Goal: a band gap of 1.19 eV, to within 0.10 eV. The candidates are 11 films that contain magnesium. r2SCAN calculations in VASP are run for one at a time. We start from earlier calculations. They give the following mean nearest-neighbour distance for the candidates.

\begin{tabular}{lrrr}
\hline
candidate & crystal structure & film & mean nearest-neighbour distance (Å) \\
\hline
CaMg2Sb2(10-11) & P-3m1 & 14.2 Å & 2.88 \\
MgBe2As2(11-20) & P-3m1 & 7.5 Å & 2.32 \\
MgZn2CdS4(010) & Cm & 5.9 Å & 2.33 \\
BaMg2(10-10) & P6\_3/mmc & 11.4 Å & 3.31 \\
Mg2Si(111) & antifluorite & 3.7 Å & 2.69 \\
MgBeSe2(11-20) & P3m1 & 9.7 Å & 2.29 \\
MgCd2Te2Se(11-20) & P3m1 & 6.7 Å & 2.67 \\
MgSe(11-20) & wurtzite & 4.2 Å & 2.49 \\
MgGaIn2(110) & I-4m2 & 6.6 Å & 2.98 \\
MgGeSb2(11-20) & P3m1 & 4.4 Å & 2.60 \\
Mg3HgSe2S2(11-20) & P3m1 & 4.1 Å & 2.50 \\
\hline
\end{tabular}

Among films that contain magnesium, a larger mean nearest-neighbour distance mostly goes with a smaller band gap. Earlier results show this. We use it to pick the next candidate.

The first candidate is MgZn2CdS4(010). Its band gap comes out at 3.05 eV. The value is above the target. Next is Mg2Si(111), with a larger mean nearest-neighbour distance of 2.69 Å. It gives 1.16 eV. Close enough. This is the crystal with a result near 1.19 eV, and no more candidates are needed.